Adjusting the mean nearest-neighbour distance of ScIn3 (Cu3Au type) by biaxial strain in the (001) plane

Calculations with PBEsol in VASP are carried out at several settings of biaxial strain in the (001) plane in order to determine where the mean nearest-neighbour distance of ScIn3 (Cu3Au type) reaches 3.1584 Å, within 0.0020 Å. Calculations are available only at the following settings: -2, -1, 0, +1 and +2 %.

The search begins at 0 %, where the result is 3.1509 Å. At this stage the result is too low. It is known that stretching a crystal usually moves its atoms apart. The search therefore moves to +2 %, where the calculated value is 3.1597 Å.

This value agrees with the target of 3.1584 Å within the tolerance, so no further run is required. From the runs on either side, the setting that gives exactly 3.1584 Å is estimated by interpolation to be about +1.70 %.